# A maximum zone-centre phonon frequency without LO shift target and a screen of crystals that contain indium

To find a crystal among 12 crystals that contain indium with a maximum zone-centre phonon frequency without LO shift of 649 cm⁻¹ (within 20 cm⁻¹), I calculated candidates one at a time using PBEsol+D3 in SIESTA 5.4.2. Earlier calculations give the volume per atom of every candidate, listed below.

```
candidate      structure  volume per atom (Å³)
InAs         zinc blende                28.041
GaIn2As3           I-4m2                26.388
GaIn3Se4            P3m1                27.292
GaInP2              P3m1                22.672
GaIn2Sb3            Imm2                32.419
AlGaIn2Se6         P-6m2                24.408
InAlSb2              R3m                31.714
GaIn3Sb2As2        P-4m2                29.858
Ga2In2Se3S          P3m1                25.731
AlGaIn2O6          P-6m2                11.314
In2SeS               R3m                27.017
InCuO2              R-3m                13.697
```

Earlier results for crystals that contain indium show that those with a larger volume per atom mostly have a lower maximum zone-centre phonon frequency without LO shift, which helps guide the choice.

A first run on GaInP2 yields 363 cm⁻¹. To bring the value up, AlGaIn2O6 is next, as its volume per atom is smaller (11.314 Å³). The result is 735 cm⁻¹. Drawing a straight line through the last two points, the target sits near a volume per atom of 13.940 Å³. The closest remaining candidate is InCuO2 at 13.697 Å³, which gives 659 cm⁻¹. With 659 cm⁻¹, InCuO2 is within range of 649 cm⁻¹. In total it took three runs.